### A crystal with a set formation energy among crystals that contain copper

Search among 12 crystals that contain copper for a formation energy of 0.1377 eV/atom within 0.0300 eV/atom, calculating one candidate at a time with LDA in GPAW.

Each candidate with its known mean atomic mass:

| candidate | structure | mean atomic mass (u) |
|---|---|---|
| VCu3Se3S | R3m | 63.8 |
| TiCu | P4/mmm | 55.7 |
| ZrNi4Cu | F-43m | 64.9 |
| ZnCu2GeTe4 | I-42m | 96.9 |
| TaCo3CuW | R3m | 100.9 |
| Ta2Cu3 | P4/nmm | 110.5 |
| CuW | Cmme | 123.7 |
| In5Ni4Cu | P4/m | 87.2 |
| Cu2Ag2PCl | P4mm | 68.2 |
| TiCu2Pt | Heusler | 92.5 |
| Ga5CuSe8 | F-43m | 74.6 |
| VCu3S4 | P-43m | 46.2 |

The choice is guided by earlier results for crystals that contain copper: where the mean atomic mass is higher, the formation energy is mostly higher.

1. Beginning with ZnCu2GeTe4, the result is -0.1459 eV/atom.
2. The result is too low, so CuW follows, its mean atomic mass higher at 123.7 u. Result 0.2287 eV/atom.
3. Linear estimate from the last two results: mean atomic mass about 117.2 u. Closest remaining is Ta2Cu3, at 110.5 u, giving 0.0770 eV/atom.

The search ended without a match after three runs. From the results so far and the search rule, the wanted crystal should have a mean atomic mass between 110.5 u and 123.7 u, but no untried candidate falls in that range. The closest result was that of Ta2Cu3, at 0.0770 eV/atom.